The question is which of 12 crystals of space group R3 has a longitudinal speed of sound of 6.9 km/s, within 0.1 km/s. The longitudinal speed of sound is calculated for one candidate at a time with PET-OMat-S in UPET. For all candidates the mean atomic mass is known in advance, as shown in the following table.

| candidate | mean atomic mass (u) |
|---|---|
| Ge3Sn3N8 | 49.01 |
| HfTi2MnO6 | 42.52 |
| Li7VO6 | 13.97 |
| Ti3Nb3SnSb | 82.85 |
| ZrFe2PbO6 | 50.61 |
| Si3Sn3N8 | 39.46 |
| ScAlGa3InN6 | 40.00 |
| Al2CoNiO6 | 26.76 |
| Ag6WSiO8 | 61.70 |
| Li2HfWO6 | 47.22 |
| BaHfAl2O6 | 46.58 |
| Mg2ZrSnS6 | 45.09 |

Earlier results for crystals of space group R3 show that those with a higher mean atomic mass mostly have a lower longitudinal speed of sound, which helps guide the choice of the next candidate.

For the first candidate, Si3Sn3N8, the calculated longitudinal speed of sound is 7.3 km/s. The result is too high, so a crystal whose mean atomic mass is higher comes next. That is Mg2ZrSnS6 (45.09 u), which gives 5.4 km/s. From a straight line through the last two points, the target should lie at a mean atomic mass of around 40.65 u. ScAlGa3InN6, at 40.00 u, is the closest of those left and gives 6.9 km/s. Since this meets the target value 6.9 km/s, the search is finished.